Using PET-OMat-S in UPET 0.3.1, we look through 11 crystals of space group Imma one by one for a maximum zone-centre phonon frequency without LO shift of 506.6 cm⁻¹, within 40.0 cm⁻¹.

Earlier calculations provide the volume per atom for every candidate, shown here.

```
candidate  volume per atom (Å³)
BaHfV2O7                  12.56
TiZnNiO4                  10.93
AlGaTe3                   29.20
MgGaInO4                  12.05
SrTiMnSe4                 26.41
GdFePt                    17.82
AlCoCu                    12.65
Si5Sn2                    23.75
LiNbFeO4                  12.05
ZnSnH6                    14.87
Li2NiP2O7                 12.80
```

The choice is guided by earlier results for crystals of space group Imma, in which candidates with a larger volume per atom mostly have a lower maximum zone-centre phonon frequency without LO shift.

For Li2NiP2O7, the first candidate, the calculated maximum zone-centre phonon frequency without LO shift is 1146.3 cm⁻¹. This is above the target, so we move to a crystal with a larger volume per atom, namely SrTiMnSe4 (26.41 Å³), which gives 233.2 cm⁻¹. The linear estimate from the last two results is a volume per atom of about 22.33 Å³. The closest remaining candidate is Si5Sn2, at 23.75 Å³, which gives 496.5 cm⁻¹. This is the crystal in question, found after three runs.